The task is to find the pressure at which NiSi (Pnma) has a volume per atom of 12.07 Å³, to within 0.03 Å³. I use PBE in Quantum ESPRESSO 7.5 for the runs. The workflow only runs at a fixed set of settings, so I can choose among 0, 2.5, 5 and 10 GPa and no other values.

I start at 5 GPa, which gives 11.89 Å³.

The value so far is too low. Since pressure lowers the volume per atom, I moved to 2.5 GPa, which gave 12.05 Å³. The value is within the tolerance, which completes the search in two runs.